## Screening crystals that contain niobium by effective electron mass

Among 11 crystals that contain niobium, we search for an effective electron mass of 0.57 mₑ, with a tolerance of 0.02 mₑ. The effective electron mass is calculated for one candidate after another, with r2SCAN+rVV10 in the unnamed plane-wave code.

Earlier calculations give the minimum direct gap for each candidate. They are listed in the table below.

\begin{tabular}{lr}
\hline
candidate & minimum direct gap (eV) \\
\hline
Li2NbBiO6 (R3) & 2.1 \\
LiNbO3 (C2/m) & 4.0 \\
Li2Nb2ZnO7 (I4/mmm) & 1.9 \\
Sr3Nb2CdO9 (P-3m1) & 3.6 \\
TaNbAg2O6 (R-3) & 2.0 \\
NbAlO4 (Pbcn) & 3.3 \\
Sr2NbBiO6 (Amm2) & 3.7 \\
SrNb6O16 (Amm2) & 2.9 \\
Ca2NbBiO6 (Amm2) & 3.5 \\
Li2MgNb2O7 (I4/mmm) & 2.6 \\
Li2TaNbO6 (R-3) & 3.5 \\
\hline
\end{tabular}

The choice was guided by earlier results for crystals that contain niobium. In that group, those with a larger minimum direct gap mostly have a larger effective electron mass.

For Sr3Nb2CdO9, the first candidate, we get 0.94 mₑ.

The value is too high, so the next crystal needs a smaller minimum direct gap. We try Li2MgNb2O7 (2.6 eV) and get 0.46 mₑ.

A straight line through the last two results puts the target at a minimum direct gap of about 2.8 eV. Of the crystals left, SrNb6O16 comes closest, at 2.9 eV. It gives 0.61 mₑ.

At this point no candidate is left to try in the expected range. The search rule and the earlier results put the minimum direct gap of the wanted crystal between 2.6 eV and 2.9 eV. The closest we found was SrNb6O16, at 0.61 mₑ. The search ends without a crystal that fits.